Which of these 12 crystals that contain indium comes to a bulk modulus of 147 GPa, within 5 GPa? Each is calculated in turn with PBE using VASP 6.6.1.

For each candidate, the formation energy is already known from previous calculations:

\begin{tabular}{lrr}
\hline
candidate & structure & formation energy (eV/atom) \\
\hline
ScIn3O6 & P-3m1 & -1.96 \\
In4SbAs3 & P-43m & -0.20 \\
AlGaIn4Sb6 & P3m1 & -0.12 \\
Al2In3Sb3As2 & Imm2 & -0.18 \\
Sc2GaInO6 & R3 & -2.57 \\
In3Ni & P4/mmm & 0.00 \\
GaInP2 & P-4m2 & -0.30 \\
Sc2AlInN4 & Cm & -1.07 \\
In3As2P & Imm2 & -0.24 \\
AlIn4As4P & R3m & -0.27 \\
AlInS3 & R-3 & -0.76 \\
InCu2BiO4 & P2/m & -1.00 \\
\hline
\end{tabular}

The choice of candidate follows a pattern seen earlier for crystals that contain indium. Where the formation energy is higher, the bulk modulus is mostly lower. First comes Al2In3Sb3As2, whose bulk modulus is 46 GPa. The last value is too low. A lower formation energy points to ScIn3O6, at -1.96 eV/atom, which gives 146 GPa. With a value this close to the target of 147 GPa, this crystal is the answer, found after two runs.